The question is which pressure brings the volume per atom of CaZrO3 (cubic perovskite) to 13.88 Å³ within 0.02 Å³. I calculate this with rSCAN in VASP. Runs were possible only at 0, 1.5, 3 and 6 GPa, so the answer is limited to these settings.

The first run, at 6 GPa, gives 13.42 Å³. Because pressure lowers the volume per atom and the current value is too low, the next setting to try is 3 GPa. It gives 13.63 Å³. A straight line through the last two runs reaches the target at about -0.6 GPa. The nearest available setting is 0 GPa, which gives 13.87 Å³. This result is within the tolerance, which ends the search after three runs.